The task is to find, among 13 films that contain bismuth, one with a work function of 4.134 eV ± 0.040 eV. Candidates are calculated one after another with PBEsol in GPAW 26.7.0.

For each candidate, the table lists the mean nearest-neighbour distance obtained in earlier calculations.

| candidate | crystal structure | film | mean nearest-neighbour distance (Å) |
|---|---|---|---|
| Ba2Bi(100) | I4/mmm | 5.2 Å | 3.4809 |
| InAg3Bi2(100) | – | 7 Å, Bi at the surface | 2.8468 |
| InAu2Bi(11-20) | P-6m2 | 4.4 Å | 2.7769 |
| CuAuSnBi(11-20) | P3m1 | 6.5 Å | 2.6743 |
| Sr2Bi3P3(111) | – | 12 Å, P at the surface | 2.9080 |
| PbBi(110) | P4/mmm | 4.9 Å | 3.1882 |
| Bi2SeO2(100) | I4/mmm | 5.8 Å | 2.3866 |
| Na3Cd2Bi5(110) | – | 12 Å, Cd at the surface | 3.3477 |
| TlBiS2(11-20) | R-3m | 6.1 Å | 2.8266 |
| InCoAuBi(010) | Pmn2_1 | 21.3 Å | 2.6433 |
| CuAuBi(100) | P4/nmm | 8.4 Å | 2.6771 |
| In5Bi3Sb2(100) | – | 12 Å, Sb at the surface | 3.0173 |
| CaBi2(001) | Cmcm | 11.3 Å | 3.2000 |

Among films that contain bismuth, a larger mean nearest-neighbour distance has mostly gone together with a smaller work function in earlier results. The search uses this as a guide.

1. CuAuSnBi(11-20) is calculated first, and its work function is 4.494 eV.
2. Because the last result exceeds the target, InAg3Bi2(100) is taken next for its larger mean nearest-neighbour distance of 2.8468 Å. Its result is 4.198 eV.
3. Joining the last two results by a straight line gives a mean nearest-neighbour distance of roughly 2.8841 Å for the target. The nearest candidate left is Sr2Bi3P3(111) (2.9080 Å), and it gives 3.745 eV.

The search is concluded at this step. Given the rule that guided it and the values obtained, the mean nearest-neighbour distance sought lies between 2.8468 Å and 2.9080 Å. Among the candidates that have not been tried, there is none in this range. For comparison, the closest result was that of InAg3Bi2(100), at 4.198 eV, after three runs in total.